We seek a crystal with a linear thermal expansion coefficient at 300 K of 4.18 ×10⁻⁶/K, within 0.10 ×10⁻⁶/K, among 10 crystals of space group I4_1md. Each candidate is calculated in turn with PET-OMAD-S, using UPET 0.3.1. The bulk modulus of every candidate is known from earlier calculations. The following table collects these values.

| candidate | bulk modulus (GPa) |
|---|---|
| TaAs | 179 |
| LaAlGe | 73 |
| HfSnO4 | 198 |
| WP | 247 |
| NbAs | 155 |
| MoP | 220 |
| WAs | 212 |
| HfGeO4 | 211 |
| TaP | 202 |
| SiGeO4 | 253 |

Among crystals of space group I4_1md, a higher bulk modulus mostly goes with a smaller value of the linear thermal expansion coefficient at 300 K, according to earlier results. The search uses this relation.

The search starts with HfSnO4, which gives 3.35 ×10⁻⁶/K.

Since the result is too low, a candidate with a lower bulk modulus is chosen. NbAs has a bulk modulus of 155 GPa and gives 7.63 ×10⁻⁶/K.

Drawing a straight line through the two latest results gives a bulk modulus of roughly 190 GPa. Among those left, TaAs lies nearest, at 179 GPa. It yields 6.69 ×10⁻⁶/K.

The search ends without a match. The results so far and the rule that guided the search put the bulk modulus of the wanted crystal between 179 GPa and 198 GPa. None of the untried candidates falls in that range. The closest result was that of HfSnO4, at 3.35 ×10⁻⁶/K.